Selection of a crystal of prescribed Young's modulus from crystals of space group Cmmm that contain nitrogen

The target is a Young's modulus of 340.07 GPa ± 3.00 GPa. Among 9 crystals of space group Cmmm that contain nitrogen, candidates are calculated one by one using PBEsol (VASP). For each candidate, the formation energy is available from earlier calculations and is given in the table below.

```
candidate  formation energy (eV/atom)
Sc3GaN4                         −1.57
YSc2InN4                        −1.41
HfTi2CrN4                       −1.58
Zr4CN                           −1.03
Y3AlN4                          −1.54
Y2ScAlN4                        −1.55
Y3TiN4                          −1.80
YSc2AlN4                        −1.73
HfTiN                           −1.44
```

The selection is guided by earlier results for crystals of space group Cmmm that contain nitrogen: in these, the Young's modulus mostly falls as the formation energy rises. Initial candidate: YSc2AlN4, with 330.61 GPa. The result is too low. Next is a crystal with a lower formation energy: Y3TiN4, with −1.80 eV/atom. It gives 340.93 GPa. The crystal therefore matches the target of 340.07 GPa within tolerance, after two runs.